**Search over the strain along [1-100] under uniaxial stress for a target Fermi velocity of Ag (R-3m)**

The question addressed here was at which strain along [1-100] under uniaxial stress the Fermi velocity of Ag (R-3m) would equal 14.012 ×10⁵ m/s to within 0.002 ×10⁵ m/s. It was answered with r2SCAN calculations in VASP. The grid of settings comprised -3, -1.5, 0, +1.5 and +3 % only.

A first calculation was made at −1.5 % and gave 14.017 ×10⁵ m/s. A second run was needed to determine the direction, because the value was too high. At +1.5 % it gave 13.984 ×10⁵ m/s. The runs at −1.5 % and +1.5 % lay on either side of the target. The next calculation, at 0 %, gave 14.011 ×10⁵ m/s. This was within the tolerance, and the search ended.